Which biaxial strain in the (0001) plane brings the volume per atom of AlGaIn2O6 (R3) to a set value?

The task is to find the biaxial strain in the (0001) plane at which AlGaIn2O6 (R3) has a volume per atom of 11.487 Å³, within 0.020 Å³. Calculations with SevenNet-0 in SevenNet 0.13.0 provide the answer. You can run the calculation only at 0, +1, +2 and +3 %.

Run one uses 0 % and returns 11.238 Å³. So far the result is too low. We know that stretching a crystal usually gives it more volume. This tells us which side to search, and the next run uses +1 %, which gives 11.368 Å³. A straight line through the two latest points meets the target at roughly +1.9 %. At +2 %, the nearest setting, the result is 11.499 Å³. This lies within the tolerance, so the search stops.